Which of 11 crystals of space group P3m1 has an effective electron mass of 0.74 mₑ, within 0.03 mₑ? Candidates are calculated one after another with PBEsol in Quantum ESPRESSO.

Earlier calculations give the band gap of each candidate, as listed below.

```
candidate	band gap (eV)
K3NaTeSO8	2.60
KLiS2	1.33
Ge2PbTe2Se	0.46
BaTiS3	0.75
Zn2HgS3	0.62
Ga3InN4	0.69
MgZn2Cd3S6	1.34
LaInO3	1.51
YAl3N4	2.30
CdPbTeSe	0.46
Mg3TeSeS	1.35
```

Earlier results for crystals of space group P3m1 show that those with a larger band gap mostly have a larger effective electron mass. This guides the choice among the candidates.

A first calculation, for Ge2PbTe2Se, yields 0.18 mₑ. The value is below the target. A candidate with a larger band gap, YAl3N4 at 2.30 eV, gives 0.31 mₑ. Since the result falls short of the target, K3NaTeSO8 follows, its band gap being larger at 2.60 eV. The result is 0.74 mₑ. The search ends here, since this crystal meets the target of 0.74 mₑ.